Which strain along [001] under uniaxial stress gives BaCaTi2O6 (P4/mmm) a volume per atom of 12.28 Å³, within 0.01 Å³? We find out by calculation with PBE in the unnamed code. Only the settings -2, -1, 0, +1 and +2 % are open to us.

The first run, at 0 %, gives 12.34 Å³. So far the value is too high. We know that stretching a crystal usually gives it more volume. The search therefore moves to -2 %. The result is 12.22 Å³. By a linear estimate, the target lies at about -1.0 %. The nearest setting available is -1 %, which yields 12.28 Å³. That result is close enough to the target of 12.28 Å³. The search stops here.